## Finding the biaxial strain in the (001) plane at which FeAs (Pnma) reached the density we wanted

We wanted to find the biaxial strain in the (001) plane at which FeAs (Pnma) had a density of 8.222 g/cm³, give or take 0.020 g/cm³. For that we ran MACE-MPA-0 in MACE. Only the settings -1.6, -0.8, 0, +0.8 and +1.6 % are admissible for the calculations.

At -0.8 %, the starting point, the calculation gave 8.332 g/cm³. Since stretching a crystal usually lowers its density, and our value was too high, we went to +0.8 % next. It came out at 8.137 g/cm³. We drew a straight line through the last two points, which hit the target near +0.10 %. We ran at 0 %, the closest setting we had, and got 8.235 g/cm³. That was within the tolerance, so we stopped there.